# Adjusting the pressure to obtain a chosen lattice parameter a for HfTi3O8 (C222)

This study searches for the pressure that brings the lattice parameter a of HfTi3O8 (C222) to 5.3828 Å, to within 0.0030 Å, using PBEsol calculations in Quantum ESPRESSO. Runs can be performed at 0, 4, 8, 12 and 16 GPa, and at no settings in between.

We start at 0 GPa, where the calculation yields 5.4004 Å.

At this point the result is too high. It is known that pressure usually shortens the lattice parameters. This points the search toward 8 GPa, where the value is 5.3663 Å.

From the last two runs, a linear estimate puts the target at about 4.1 GPa. The closest setting available is 4 GPa, and there the result is 5.3815 Å.

The value is close enough to the target, and the search ends after three runs.

The runs discussed above are summarized below, listed in the sequence in which they were made.

| pressure (GPa) | a (Å) |
|---|---|
| 0 | 5.4004 |
| 8 | 5.3663 |
| 4 | 5.3815 |